We seek the share of Nb replaced by Ti at which ZrNb3B8 (P6/mmm) has a lattice parameter a of 6.170 Å (tolerance 0.005 Å). The lattice parameter a is calculated with r2SCAN, using the unnamed plane-wave code. Calculations can only be run at the following settings: 0, 33.3, 66.7 and 100 %.

We start at 100 % and obtain 6.128 Å. Since the first run was already at an end of the range and came out too low, all remaining settings lie on one side. 33.3 % is next and gives 6.204 Å. A linear estimate from the last two runs puts the target near 63 %. We take the closest setting, 66.7 %, and obtain 6.168 Å. This is within the tolerance of the target, so the search ends here.